## Screening sheets that contain molybdenum for a desired ionisation energy

Among 8 sheets that contain molybdenum, one with an ionisation energy of 5.0 eV within 0.1 eV is sought. Candidates are calculated one after the other with PBEsol using Quantum ESPRESSO. Prior to these calculations, the crystal structures were relaxed with PBE. For each candidate, the band gap has been determined in previous calculations, as summarised in the table below.

```
candidate  band gap (eV)
WMoSe2S2           1.573
Mo3Se2S4           1.588
MoS2               1.665
MoTe2              1.077
WMoS4              1.712
WMoSe4             1.471
WMoTe2S2           1.271
MoSe2              1.452
```

Earlier results for sheets that contain molybdenum show that those with a larger band gap mostly also have a higher ionisation energy. This tendency guides the choice of candidates here.

1. For Mo3Se2S4, the first crystal considered, the ionisation energy comes out as 5.7 eV.
2. To lower the result, a candidate with a smaller band gap is selected, namely WMoTe2S2 (1.271 eV). It yields 5.0 eV.

With this result, the crystal sought has been found, the target of 5.0 eV having been met after two runs.